**Setting the volume per atom of WSnO5 (Cc) by varying the pressure**

We look for the pressure that brings the volume per atom of WSnO5 (Cc) to 12.3 Å³, allowing a tolerance of 0.1 Å³. The calculations use SevenNet-l3i5 in SevenNet 0.13.0. Since calculations could be done at 0, 2, 4 and 6 GPa only, the question must be answered among these values.

We begin at 0 GPa and obtain 12.6 Å³. The value so far is too high. Since pressure lowers the volume per atom, the next setting to try is 4 GPa, which gives 12.1 Å³. Drawing a straight line through the last two results, we expect the target near 2.4 GPa. We therefore run at 2 GPa, the closest available setting, and obtain 12.3 Å³. That is close enough to 12.3 Å³, and the search stops after three runs.